This part looks for a crystal among 10 crystals of four elements whose bulk modulus is 144.30 GPa, with a tolerance of 5.00 GPa. Candidates are calculated one after the other with SevenNet-l3i5, using SevenNet 0.13.0. For each candidate, the volume per atom has been calculated before, and the values are given in the table below.

\begin{tabular}{lr}
\hline
candidate & volume per atom (Å³) \\
\hline
NbCrSi3C5 (P3m1) & 11.319 \\
TiAl2PbO6 (P-3m1) & 11.684 \\
YMg4NbO8 (I-4) & 14.691 \\
YScIn2N4 (P2/m) & 13.114 \\
Co3PtSiGe3 (Pm) & 13.839 \\
BaSrIN (R3m) & 30.291 \\
Cs2TaNbO6 (P4/mmm) & 14.373 \\
W2SiGeO8 (I-4) & 10.258 \\
TiSiSn2O8 (Immm) & 10.931 \\
GdPdRuSi2 (I-4m2) & 17.055 \\
\hline
\end{tabular}

Among crystals of four elements, the bulk modulus has mostly been found to decrease as the volume per atom becomes larger in earlier results, so this helped decide which candidate to try next.

The search starts with YScIn2N4, which gives 175.66 GPa. This is too high, so the next candidate has a larger volume per atom: GdPdRuSi2, with 17.055 Å³. It gives 144.67 GPa. This result is close enough to the target of 144.30 GPa, so the search ends with this crystal after two runs.